Among 11 crystals of space group Pm, I look for one with an effective electron mass of 0.35 mₑ, allowing 0.02 mₑ either way. Each candidate is calculated separately with mBJ in VASP. All structures come from an earlier relaxation with PBEsol.

From earlier calculations I already know the minimum direct gap of each candidate:

```json
[
  {"candidate": "Al3BiO6", "minimum direct gap (eV)": 1.7},
  {"candidate": "RbNaH2O2", "minimum direct gap (eV)": 6.6},
  {"candidate": "Ag2H2SeO", "minimum direct gap (eV)": 1.0},
  {"candidate": "Si2Ge3SnN8", "minimum direct gap (eV)": 3.5},
  {"candidate": "HfGe5N8", "minimum direct gap (eV)": 2.9},
  {"candidate": "CdSiH2O4", "minimum direct gap (eV)": 4.5},
  {"candidate": "WPbO5", "minimum direct gap (eV)": 2.2},
  {"candidate": "GeSn5N8", "minimum direct gap (eV)": 1.4},
  {"candidate": "Si2GeSnO8", "minimum direct gap (eV)": 4.0},
  {"candidate": "AlGa3SbAs3", "minimum direct gap (eV)": 0.7},
  {"candidate": "Ge5SnN8", "minimum direct gap (eV)": 2.8}
]
```

Within crystals of space group Pm, the earlier data show that a larger minimum direct gap usually means a larger effective electron mass. This guides which crystal I look at next.

First I calculate AlGa3SbAs3, which gives 0.09 mₑ.

The result lies below the target. Next I take Ge5SnN8, with a larger minimum direct gap of 2.8 eV, and obtain 0.28 mₑ.

A straight line through the last two results puts the target at a minimum direct gap of about 3.6 eV. Of the crystals left, Si2Ge3SnN8 comes nearest, with 3.5 eV, and it gives 0.36 mₑ.

So this is the crystal the search was after, and I stop here.